Finding a target minimum direct gap among crystals of space group Cm

Among 12 crystals of space group Cm, one with a minimum direct gap of 1.588 eV, within 0.050 eV, is sought. Calculations use PBE in GPAW with local orbitals, for one candidate at a time. The table below gives the known mean atomic mass of each candidate.

```
candidate,mean atomic mass (u)
SiO2,20
ZnCdSeS,72
Mg2Zn3Te4S,79
MgCdSeS,62
HfGeSn2As4,99
Mg2Cd3Te4S,93
Be3Cd5Te8,101
Ca2Mg4Bi3As,88
In2Sb2Te5Se,119
Cd5Pb3Te8,138
Mg2Hg3Te4S,119
Cd5Te3Se2,110
```

For crystals of space group Cm, a higher mean atomic mass mostly goes with a smaller minimum direct gap. The search uses this trend to pick candidates.

1. For Cd5Te3Se2, the first candidate, the minimum direct gap is 0.424 eV.
2. The value falls short of the target. A lower mean atomic mass is called for. Mg2Cd3Te4S has 93 u and gives 1.079 eV.
3. The last two results define a straight line. It meets the target at a mean atomic mass of about 80 u. Mg2Zn3Te4S, at 79 u, is nearest among those left. It yields 1.462 eV.
4. A straight line through the last two results puts the target at a mean atomic mass of about 74 u. Of the crystals left, ZnCdSeS comes nearest, with 72 u. It gives 0.996 eV.
5. The result for ZnCdSeS moved away from the target. This goes against the rule of thumb. So the mean atomic mass is not all that counts. The search goes on. Since the result is too low, MgCdSeS comes next. Its mean atomic mass of 62 u is lower. The calculation gives 1.619 eV.

This is the crystal that was sought.